The search covers 13 films with (11-20) faces. Sought: an ionisation energy of 5.841 eV within 0.080 eV, calculated with optB88-vdW in SIESTA 5.4.2, one candidate per run. The structures used here were first relaxed with PBEsol.

Earlier calculations give the following band gap for the candidates.

```
candidate           crystal structure                    film  band gap (eV)
Zn4CdTe2Se3(11-20)                R3m                   4.2 Å          2.652
GaIn2P3(11-20)                   P3m1                   8.1 Å          1.337
Ga2InAs3(11-20)                  P3m1                   8.2 Å          1.136
YAlO3(11-20)                     R-3c                  10.5 Å          4.188
BaNiF6(11-20)                       –  11 Å, F at the surface          1.055
Al2InB3N6(11-20)                    –  9 Å, In at the surface          0.795
MgZn2P2(11-20)                      –  8 Å, Zn at the surface          1.006
GaInSbAs(11-20)                  P3m1                   6.5 Å          0.692
GaP(11-20)                   wurtzite                   7.7 Å          1.718
Sn2TeS(11-20)                    R-3m                   4.3 Å          1.133
AlIn2Sb2N(11-20)                 P3m1                   4.1 Å          1.582
AlBiO3(11-20)                     R3c                   8.0 Å          2.063
InAgO2(11-20)                    R-3m                   9.9 Å          0.507
```

Among films with (11-20) faces, those with a larger band gap have mostly had a higher ionisation energy in earlier results. The choice follows this trend.

The first candidate, Al2InB3N6(11-20), gives 4.352 eV.

A larger band gap should raise the result. Candidate AlBiO3(11-20) (2.063 eV) gives 5.872 eV.

This crystal is the one sought. Search complete.